### Biaxial strain in the (0001) plane needed to reach a target maximum atomic spin moment in MnNiAs2 (P-3m1)

At which biaxial strain in the (0001) plane does the maximum atomic spin moment of MnNiAs2 (P-3m1) reach 2.40 μB, within 0.01 μB? This is answered here by calculations with PBE in Quantum ESPRESSO. Calculations are available only at the following settings: -3.6, -2.4, -1.2 and 0 %.

We begin at 0 %, where the calculation gives 2.55 μB.

The search began at one boundary of the settings, where the value proved too high. Moving to the only side left, it tries -2.4 % and finds 2.40 μB.

Since this lies within the tolerance, the search is finished.